Searching crystals of space group P6_3mc for a target band gap

Among 10 crystals of space group P6_3mc, we look for a band gap of 0.87 eV, give or take 0.10 eV. The candidates are calculated one after another using HSEsol in VASP 6.6.1. Structural relaxation was done in a separate step with PBE, ahead of these calculations. The table below gives the known mean atomic mass of each candidate.

| candidate | mean atomic mass (u) |
|---|---|
| MgHgTe2 | 120 |
| SnC | 65 |
| SiGe3 | 61 |
| Zn2SeS | 60 |
| Zn3Se2S | 64 |
| HgCdTe2 | 142 |
| Si2GeC3 | 27 |
| SiC | 20 |
| ZnS | 49 |
| HgZnTe2 | 130 |

We let earlier results for crystals of space group P6_3mc guide the choice. In those, the ones with a higher mean atomic mass mostly have a smaller band gap.

1. The search begins with ZnS, which gives 3.15 eV.
2. That is too high, so the next candidate should have a higher mean atomic mass: HgCdTe2, with 142 u. It gives 0.36 eV.
3. We need to go up, so we try a lower mean atomic mass: MgHgTe2 at 120 u, which gives 0.83 eV.

That matches the target of 0.87 eV, so this is the crystal we were looking for, found after three runs.